This search covers 10 crystals of 5 elements. The target is a band gap of 3.128 eV, within 0.200 eV. r2SCAN calculations in VASP are run for one candidate at a time. All calculations start from structures that PBEsol had already relaxed. Below, the candidates are listed with their known mean atomic mass.

```
candidate      structure  mean atomic mass (u)
BaSrTiSnO6          Pmmm                 48.75
BaSrHfSnO6      P4_2/mmc                 61.81
MgAlGa3CdO8          R3m                 35.78
BaZrNbPbO6        I4/mmm                 62.47
SrCaTaRuO6         F-43m                 50.57
YScAl2In2N6         P3m1                 41.79
Y4Al2Si4SnPb         P-1                 70.65
AlGa2In2As3P2         Cm                 68.28
Mg6ScAl2GaO12         Pm                 23.02
HfW2SnN4O4            Cm                 65.41
```

Earlier results indicate a rule for crystals of 5 elements. Those with a higher mean atomic mass mostly show a smaller band gap. The search relies on this rule. The calculation for BaZrNbPbO6 comes first. It yields 0.000 eV. The target is higher than this result. A candidate with a lower mean atomic mass is therefore chosen. MgAlGa3CdO8, at 35.78 u, gives 3.174 eV. This crystal meets the requirement. The search ends after two runs.